Matching the minimum direct gap to a target across crystals that contain gallium

Among 8 crystals that contain gallium, which reaches a minimum direct gap of 1.229 eV to within 0.100 eV? SIESTA calculations with PBE+D3(BJ), one candidate at a time, will tell. Structures were relaxed beforehand with LDA. The candidates and their known mean atomic mass:

| candidate | structure | mean atomic mass (u) |
|---|---|---|
| Ga2O3 | C2/m | 37.49 |
| GaAlAs2 | P-4m2 | 61.64 |
| GaIn2P3 | Imm2 | 65.38 |
| Al2GaN3 | P6_3mc | 27.62 |
| Ga2Cd3SnO8 | Cm | 51.67 |
| AlGaIn2As2P2 | Pmm2 | 67.27 |
| AlGaO3 | R3c | 28.94 |
| Al3GaSbAs3 | Cm | 62.15 |

Among crystals that contain gallium, a higher mean atomic mass has mostly gone with a smaller minimum direct gap in earlier results, and the search uses this.

The calculation for GaAlAs2, the first candidate, yields 1.434 eV. The result is above the target. We move to a higher mean atomic mass and take GaIn2P3 (65.38 u), which gives 1.210 eV. The crystal fits the target 1.229 eV. The search is finished.